### Finding the biaxial strain in the (001) plane that gives ZrSi2O6 (C222) a chosen in-plane stress

At which biaxial strain in the (001) plane does the in-plane stress of ZrSi2O6 (C222) equal 1.267 GPa, within 0.200 GPa? Calculations with LDA in VASP settle it. Settings are fixed in advance. They are -2.4, -1.2, +1.2 and +2.4 %, and runs are possible at these only.

First run: at -2.4 %, the value is -2.239 GPa. The value so far is too low. It is known that more stretching needs more tensile stress. The next setting is therefore -1.2 %. It gives -1.120 GPa. A straight line through the last two runs reaches the target at about +1.4 %. The nearest available setting is +1.2 %. It gives 1.138 GPa. That is close enough to 1.267 GPa. No further runs are needed.

The runs above are summarized in the table below. They are listed in the sequence in which they were run.

| strain (%) | in-plane stress (GPa) |
|---|---|
| -2.4 | -2.239 |
| -1.2 | -1.120 |
| 1.2 | 1.138 |